Using r2SCAN in GPAW, we calculate the effective electron mass of 11 crystals that contain carbon one after the other until one reaches 1.029 mₑ within 0.030 mₑ. All structures enter these calculations after a prior relaxation with PBEsol. The starting point is the band gap of each candidate, which earlier calculations supply as follows.

| candidate | structure | band gap (eV) |
|---|---|---|
| SiSnC2 | P6_3mc | 1.946 |
| SiSnC2 | R3m | 1.234 |
| Si3CO8 | C2 | 6.696 |
| CaMgC2O6 | R-3 | 5.811 |
| Na2Zn2SeC | P4mm | 0.905 |
| CaZnC2O6 | R-3 | 4.766 |
| ZnGeSeC | I2_12_12_1 | 0.312 |
| ZrSnC2 | P-4m2 | 0.721 |
| CuCNO | R3m | 1.719 |
| CuTeCN | R3m | 1.495 |
| CaCdC2O6 | R-3 | 4.283 |

For crystals that contain carbon, previous results indicate that band gap and effective electron mass mostly rise together, so that a larger band gap points to a larger effective electron mass. This serves as a guide in the search. We take CuCNO first and obtain an effective electron mass of 0.623 mₑ. We are below the target and move to CaZnC2O6, whose band gap of 4.766 eV is larger. This gives 1.045 mₑ. With this crystal the search reaches its goal. It takes two runs in all.